We are looking for a crystal with a density of 15.0 g/cm³, give or take 0.3 g/cm³, among 10 crystals that contain tantalum. Each candidate is calculated in turn with PBEsol, using GPAW.

Each candidate's mean atomic mass is already on hand and is given in the table below.

```
candidate	structure	mean atomic mass (u)
TaAg3	P4/mmm	126.1
TaVN	P4/nmm	82.0
Hf3Ta2	P3m1	179.5
Ti3TaSi4	Pm	54.6
TaB	Cmcm	95.9
Hf2Ta2NbC5	Imm2	87.2
TiTaNbCo9	P4mm	71.0
ZrTaW	Imma	152.0
TaVSe5	Pm	89.5
Ti3TaO8	Immm	37.7
```

Earlier results for crystals that contain tantalum show that those with a higher mean atomic mass mostly have a higher density, which guides the choice here.

We begin with Ti3TaO8. Its density is calculated as 5.8 g/cm³.

Below target, hence a candidate with a higher mean atomic mass: ZrTaW, with 152.0 u, giving 13.4 g/cm³.

By a linear estimate the target sits at a mean atomic mass of about 176.1 u, so the next candidate is Hf3Ta2, with 179.5 u, the nearest of those left. Result: 14.9 g/cm³.

This crystal meets the target of 15.0 g/cm³, so no further candidates need checking.